**Setting the biaxial strain in the (0001) plane to reach a chosen density in MgZn2CdS4 (P3m1)**

The task is to set the biaxial strain in the (0001) plane so that the density of MgZn2CdS4 (P3m1) is 3.722 g/cm³, give or take 0.005 g/cm³. We use CHGNet 0.3.0 calculations in the chgnet package. The runs are limited to -1.5, -0.75, 0, +0.75 and +1.5 %.

The first result, at +1.5 %, is 3.623 g/cm³. The result was too low, so the setting had to change. From physics, stretching a crystal usually lowers its density. This points to 0 %, which gave 3.671 g/cm³. A linear estimate from the last two runs gives about -1.59 %. The closest setting we have is -1.5 %. The run there gives 3.725 g/cm³. This result is within the tolerance. The search took three runs in total.